# Picking one of the crystals that contain aluminium by its density

I looked for a crystal among 14 crystals that contain aluminium whose density is 4.652 g/cm³ to within 0.100 g/cm³, computing one at a time with BLYP in VASP.

Known mean atomic mass of each candidate:

| candidate | mean atomic mass (u) |
|---|---|
| TiAl2W (P4/mmm) | 71.42 |
| GaAlN2 (P3m1) | 31.18 |
| TiAl (P4/mmm) | 37.42 |
| Nb2AlN (R-3m) | 56.70 |
| Al3GaO6 (R3) | 24.67 |
| TaAl3 (I4/mmm) | 65.47 |
| AlSb (wurtzite) | 74.37 |
| Zr2AlC (P6_3/mmc) | 55.36 |
| Al4Ni (R-3m) | 33.32 |
| V2AlC (P6_3/mmc) | 35.22 |
| AlInO3 (Cc) | 37.96 |
| AlN (wurtzite) | 20.49 |
| Nb2AlC (P6_3/mmc) | 56.20 |
| Al3InO6 (R3) | 29.18 |

For crystals that contain aluminium, previous calculations show mean atomic mass and density mostly rising together: a higher mean atomic mass, a higher density. The choice follows from that. First up: Nb2AlC, giving 6.086 g/cm³. Too high. A lower mean atomic mass should help, so V2AlC (35.22 u) comes next and yields 4.689 g/cm³. So this one matches 4.652 g/cm³, and the search ends here.